Using LDA in Quantum ESPRESSO, we calculate the band gap of 11 crystals that contain gallium one at a time until we find one at 1.25 eV, within 0.06 eV.

Below are the values of formation energy for all candidates, as obtained in earlier calculations.

```
candidate    structure  formation energy (eV/atom)
Y6GaPbBC          P4mm                       −0.48
Ga6SbAs3N2        P3m1                       −0.08
Al2Ga2InAs5       Imm2                       −0.34
Al2GaInSe6          Cm                       −0.60
Al2GaSbAs2        P3m1                       −0.27
GaIn2AsN2         P3m1                       −0.18
YScGaInN4         P2/m                       −1.08
Ga3SbP2          I-4m2                       −0.25
Li3AlGa2O6        C2/m                       −2.57
Ga2SbP             R3m                       −0.19
Al3Ga2Sb5          R3m                       −0.14
```

Earlier results for crystals that contain gallium show that those with a higher formation energy mostly have a smaller band gap. We use this to guide the choice of candidates.

The search begins with Ga2SbP, with a band gap of 0.00 eV.

Too low. We therefore moved to a lower formation energy and took Al2GaInSe6, with −0.60 eV/atom. It yields 1.21 eV.

This is within the tolerance, so this crystal is the one sought.